To find a crystal with an ionisation energy of 4.90 eV within 0.08 eV among 10 films with (110) faces, candidates are calculated one after another with HSE06 in VASP. Before these calculations, the geometries were relaxed with PBEsol. For each candidate, the band gap is known from earlier calculations and appears in the following table.

\begin{tabular}{lrrr}
\hline
candidate & crystal structure & film & band gap (eV) \\
\hline
AlSb(110) & zinc blende & 8.7 Å & 1.3 \\
GaCuSe2(110) & I-42d & 3.9 Å & 2.8 \\
BN(110) & zinc blende & 8.9 Å & 3.7 \\
InSb(110) & zinc blende & 13.8 Å & 1.2 \\
CdSe(110) & zinc blende & 12.9 Å & 2.1 \\
BaSrTe2(110) & – & 9 Å, Ba at the surface & 2.3 \\
BaTe(110) & rock salt & 19.7 Å & 1.9 \\
CdTe(110) & zinc blende & 11.6 Å & 2.1 \\
AgCl(110) & rock salt & 15.4 Å & 2.4 \\
Si3Ge2(110) & C2/m & 7.7 Å, H-capped & 2.2 \\
\hline
\end{tabular}

Within films with (110) faces, those with a larger band gap have mostly shown a higher ionisation energy in earlier results, and the selection follows this rule.

First, CdSe(110) is calculated, giving an ionisation energy of 6.24 eV. A value that is too high calls for a smaller band gap, so InSb(110), whose band gap is 1.2 eV, is calculated next, giving 4.87 eV. This is the crystal sought, and the search ends.